Finding which of the 16 films with (110) faces has an electron affinity of 1.4 eV, within 0.1 eV, meant calculating the candidates one after the other, which I did with HSE06@PBE in GPAW 26.7.0. I should add that the structures used here had already been relaxed with PBEsol.

From earlier calculations, the band gap of each candidate is already known, as the table below shows.

```
candidate,crystal structure,film,band gap (eV)
InAgS2(110),I-42d,8.2 Å,2.21
GaAlP2(110),I-42d,9.6 Å,1.66
KF(110),rock salt,9.4 Å,6.64
AlAs(110),zinc blende,10.0 Å,1.38
ZrPdSn(110),half-Heusler,4.5 Å,0.72
ZrO2(110),I4_1/amd,5.6 Å,5.82
GaP(110),zinc blende,17.3 Å,1.71
Cs2SiF6(110),Fm-3m,12.5 Å,8.59
MgSiP2(110),I-42d,16.2 Å,1.91
GaAs(110),zinc blende,8.0 Å,1.58
GeSnO4(110),I4_1md,9.2 Å,3.38
MgZnO2(110),–,"8 Å, Zn at the surface",2.98
BeO(110),P4_2/mnm,8.2 Å,7.04
InAlN2(110),P4/mmm,8.8 Å,1.49
NaF(110),rock salt,6.6 Å,6.93
CsTlICl(110),P4mm,6.8 Å,4.00
```

For films with (110) faces, earlier results show the band gap and electron affinity mostly move in opposite directions: where the band gap is larger, the electron affinity is mostly smaller. That guided the choice. The first candidate was GaAs(110), with an electron affinity of 3.7 eV. Being too high, the result pointed to a crystal with a larger band gap. That was ZrO2(110), at 5.82 eV, with a result of 2.1 eV. A straight line through the last two results puts the target at a band gap of about 7.68 eV. Of the crystals left, BeO(110) comes nearest, at 7.04 eV, and it gave 1.4 eV. That makes this crystal the one being looked for, and the search stops here.